The question is which of 11 crystals of space group P3m1 has a density of 6.110 g/cm³, within 0.100 g/cm³. The density is calculated for one candidate at a time with CHGNet 0.3.0+D3(BJ) in the chgnet package.

For all candidates the mean atomic mass is known in advance:

| candidate | mean atomic mass (u) |
|---|---|
| GaAlP2 | 39.66 |
| GeSeS | 61.22 |
| Al2GaAs2P | 50.75 |
| W2Se3S | 106.11 |
| ScAl2N3 | 23.49 |
| Ga2In6Se5S3 | 82.46 |
| ZnPbI4 | 130.03 |
| MgZn5O6 | 37.27 |
| Ga2AsP | 61.34 |
| MgCd2S3 | 57.55 |
| CdI2 | 122.07 |

The choice is guided by earlier results for crystals of space group P3m1. In these, crystals with a higher mean atomic mass mostly also have a higher density.

The calculation for CdI2, the first candidate, gives 5.666 g/cm³.

The value falls short, so I move to ZnPbI4, where the mean atomic mass is higher (130.03 u). It gives 6.060 g/cm³.

This is the crystal that was looked for, so the search ends here.